Task: among 9 crystals that contain sulfur, locate one whose shear modulus lies within 0.90 GPa of 13.52 GPa. Each candidate gets its own MACE-MPA-0 calculation in MACE. Earlier calculations give the volume per atom for each candidate, listed in the table below.

| candidate | structure | volume per atom (Å³) |
|---|---|---|
| Zn2HgSe2S | Imm2 | 24.720 |
| ZnTl2SnS4 | C2/m | 24.222 |
| BiSbS2O2 | Cmmm | 19.674 |
| ScS | rock salt | 17.615 |
| TaNbAg2S6 | Pmc2_1 | 23.927 |
| Mg2Zn2CdS5 | Imm2 | 22.527 |
| GeSnS2O2 | Cmmm | 16.275 |
| EuTlSeS | R3m | 29.241 |
| Sn4Se3S | Pmmm | 27.076 |

For crystals that contain sulfur, earlier results link a larger volume per atom to a lower shear modulus in most cases. That guides which candidate comes next.

Sn4Se3S goes first, with a shear modulus of 19.79 GPa.

Above target, so a larger volume per atom is next: EuTlSeS (29.241 Å³) gives 13.51 GPa.

That matches 13.52 GPa, and the search ends with this crystal after two runs.